### Finding the pressure that gives WMo (R-3m) a chosen lattice parameter a

Using VASP with PBEsol, runs at several values of the pressure are made until the lattice parameter a of WMo (R-3m) is within 0.004 Å of 2.937 Å. Runs are available only at the following settings: 0, 3, 6 and 12 GPa.

The search starts at 0 GPa, which gives 2.972 Å.

At this point the value is too high. We know that pressure usually shortens the lattice parameters. Following that, the next choice is 3 GPa, and the result is 2.960 Å.

A linear estimate based on the last two runs suggests 8.8 GPa. Since 6 GPa is the nearest setting available, that is where the next run goes. It gives 2.949 Å.

The last two runs, joined by a straight line, give an estimate of about 9.3 GPa. The next run therefore goes to 12 GPa, the nearest available setting, giving 2.927 Å.

Here the search runs out of settings. The result for 6 GPa and the result for 12 GPa sit on either side of 2.937 Å, but neither is within the tolerance. Of the two, 12 GPa comes closest with 2.927 Å. Joining the two results with a straight line reaches 2.937 Å near 9.3 GPa.